For MoS2 (P6_3/mmc), the aim is an electron affinity of 4.30 eV, within 0.01 eV, and the quantity to be varied is the number of layers. The calculations were carried out at the LDA level in CP2K. Calculations are, however, available only at 1, 2, 3 and 4 layers, so the answer must be drawn from these settings alone.

A first calculation at 4 layers produces 4.45 eV. 3 layers is taken next, because the first run, made at the outermost setting, returned a value that was too high and so left only one direction open. The value at 3 layers is 4.40 eV. The direction was correct and the distance insufficient. A run at 1 layer, further along, gives 4.16 eV. Since 1 layer and 3 layers bracket the target, 2 layers, lying between them, is tried next and yields 4.30 eV. This agrees with the target of 4.30 eV to within the tolerance, and the search ends after four runs.